**Tuning the band gap of Mg2ZnO3 (P-3m1): a search over biaxial strain in the (0001) plane**

Runs with PBEsol in Quantum ESPRESSO are used to determine the biaxial strain in the (0001) plane at which Mg2ZnO3 (P-3m1) has a band gap of 3.11 eV, within 0.01 eV. Results can only be obtained for -2.4, -1.6, -0.8 and 0 %.

The first run, at 0 %, gives 3.09 eV. With the first result too low at an end of the range, only one side of the settings was left to try. Setting −0.8 % came next and yielded 3.14 eV. Neither −0.8 % nor 0 % gives a result within the tolerance, although the target, 3.11 eV, lies between them. The closer of the pair is 0 %, at 3.09 eV. Interpolating linearly between them gives an estimate of about −0.32 %.